Films with (001) faces screened by ionisation energy

We look for an ionisation energy of 5.4 eV, within 0.1 eV, among 10 films with (001) faces. The ionisation energy is calculated with HSE06@PBE in GPAW, one candidate at a time. The crystal structures were relaxed beforehand with a different method, PBEsol. First, the band gap of every candidate. Earlier calculations give these values:

| candidate | crystal structure | film | band gap (eV) |
|---|---|---|---|
| GeSnO4(001) | P2_1/c | 10.2 Å | 2.6 |
| MoPbO4(001) | I4_1/a | 12.0 Å | 3.8 |
| SnO2(001) | rutile | 4.8 Å | 2.0 |
| PbI2(001) | rutile | 9.5 Å | 2.8 |
| RuSe2(001) | Pa-3 | 5.9 Å | 1.2 |
| LiBr(001) | rock salt | 16.2 Å | 6.1 |
| LiMgN(001) | Pnma | 12.5 Å | 1.3 |
| NbGaO4(001) | C2/m | 18.9 Å | 5.3 |
| Si(001) | C2/m | 4.7 Å, H-capped | 2.6 |
| Ir2SbAsS2(001) | P2_1 | 11.8 Å | 1.0 |

To choose, we use what earlier results show for films with (001) faces. Those with a larger band gap mostly have a higher ionisation energy as well. First candidate: PbI2(001). Its ionisation energy is 6.3 eV. We are above the target. So we look for a smaller band gap. SnO2(001), at 2.0 eV, gives 7.6 eV. The rule of thumb fails for SnO2(001). Its result is further from the target. Other things matter besides the band gap. We go on. We are above the target. So we look for a smaller band gap. Ir2SbAsS2(001), at 1.0 eV, gives 5.4 eV. The search is over after three runs: this crystal is the one we were looking for.